Finding the biaxial strain in the (001) plane that gives NbTe2 (C2/m) a chosen density

Let me now determine at which biaxial strain in the (001) plane the density of NbTe2 (C2/m) equals 7.226 g/cm³ to within 0.010 g/cm³. I calculate it with r2SCAN+D3(BJ), running VASP 6.6.1. For this question I work with the settings -0.8, 0, +0.8 and +1.6 % only, because those are the ones at which a run can be done.

To start, I take −0.8 % and get 7.419 g/cm³.

So far the result is too high, and I know that stretching a crystal usually lowers its density. That points me to +0.8 %. It gives 7.231 g/cm³.

That is within the tolerance, so I stop here.